This search targets a mean nearest-neighbour distance of 2.290 Å, within 0.002 Å, for CoSi2 (fluorite). The variable is the shear strain between [110] and [001], and PET-MAD-S 1.6 calculations in UPET supply each value. Runs are available at 0, +2.25, +4.5 and +6.75 % and at no other settings.

Starting at +4.5 %, we find 2.279 Å. The first value is too low, but the way up is not yet clear. A run at +6.75 % gives 2.268 Å. From the last two runs, a linear estimate gives about +2.2 %. The nearest setting we can use is +2.25 %, which yields 2.290 Å. With this result inside the tolerance, the search concludes.